**Determination of the volume per atom that yields a prescribed pressure in HfN (CsCl type)**

Calculations with BLYP in VASP are used to find the volume per atom for which HfN (CsCl type) attains a pressure of 24.7 GPa, to within 2.0 GPa. The settings considered here are restricted to 10.597, 10.822, 11.273, 11.498, 11.724 and 11.949 Å³.

Starting at 11.273 Å³, the calculation gives 7.0 GPa. It is known that a smaller volume means a higher pressure. With the current value too low, the calculation was therefore repeated at 10.597 Å³, which yielded 24.5 GPa. The target is thus reached within the tolerance, and the search was completed after two runs.